## Selecting among crystals with the half-Heusler structure that contain antimony by bulk modulus

The search asks which of 12 crystals with the half-Heusler structure that contain antimony has a bulk modulus of 106.5 GPa, within 3.0 GPa. The bulk modulus is calculated with PET-OMat-S in UPET 0.3.1, one candidate at a time. For each candidate, the mean nearest-neighbour distance is already available from earlier calculations and is collected in the table that follows.

```
candidate,mean nearest-neighbour distance (Å)
LaNiSb,2.866
ScNiSb,2.643
MgAuSb,2.826
MgCuSb,2.699
TaFeSb,2.578
FeNiSb,2.541
LuPdSb,2.823
VFeSb,2.506
NbFeSb,2.581
ScPtSb,2.767
TbNiSb,2.757
VOsSb,2.635
```

Earlier results for crystals with the half-Heusler structure that contain antimony show that those with a larger mean nearest-neighbour distance mostly have a lower bulk modulus, and this guided the choice of candidates.

The first candidate is TaFeSb, which gives 174.6 GPa. The result is too high. A crystal with a larger mean nearest-neighbour distance is chosen next, namely LuPdSb, with 2.823 Å, and the calculation gives 91.9 GPa. A linear estimate from the last two results suggests a mean nearest-neighbour distance of about 2.780 Å. Among the crystals not yet calculated, ScPtSb is the closest, at 2.767 Å, and its result is 108.4 GPa. This crystal is therefore the one the search was looking for, found after three runs.